At which biaxial strain in the (100) plane does the volume per atom of SiO2 (Imma) come to 19.099 Å³, to within 0.040 Å³? Calculations with PBE in the unnamed code are used to find out. Settings other than -0.8, 0, +0.8 and +1.6 % cannot be run.

At 0 %, the calculated value is 19.026 Å³.

Stretching a crystal usually gives it more volume, and the value so far is too low. The next run accordingly uses +1.6 % and yields 19.416 Å³.

The target is bracketed by 0 % and +1.6 %. A run at +0.8 %, which lies between the two, gives 19.230 Å³.

Settings 0 % and +0.8 % are adjacent among those available, and the target of 19.099 Å³ lies between their results. Neither result is within the tolerance. The closest is that of 0 %, at 19.026 Å³. Linear interpolation between the two results reaches 19.099 Å³ at about +0.29 %.